Pressure as a handle on the maximum atomic spin moment of SrMnSi2 (I4/mmm)

The goal is to find the pressure at which the maximum atomic spin moment for SrMnSi2 (I4/mmm) comes to 2.503 μB, within 0.008 μB. I ran SCAN calculations in VASP 6.6.1 at several settings. For the geometries, I used structures that had already been relaxed with PBE, a different method. Runs are limited to 0, 2, 4 and 8 GPa, and no other settings are available.

Starting at 4 GPa, the result is 2.602 μB. The value is above the target, but a single run doesn't show the direction. A second run at 8 GPa gives 2.501 μB.

That's within the tolerance, so the search is done. For exactly 2.503 μB, interpolation between runs gives a setting of about 7.92 GPa.